Dependence of the density of Zn4TeSe2S (Pmm2) on the pressure

For Zn4TeSe2S (Pmm2), the pressure is varied until the calculated density equals 5.58 g/cm³ within 0.02 g/cm³. All runs use PBEsol in VASP. Calculations are available only at the settings 0, 1, 2 and 4 GPa.

Starting at 0 GPa, the calculation produces 5.27 g/cm³. It is established that pressure raises the density. Since the value so far is too low, the search moved to 1 GPa, where the calculation gave 5.35 g/cm³. A linear estimate from the last two results places the target near 3.9 GPa. The closest setting that can be used is 4 GPa, and it yields 5.57 g/cm³. The result falls within the tolerance, which ends the search after three runs.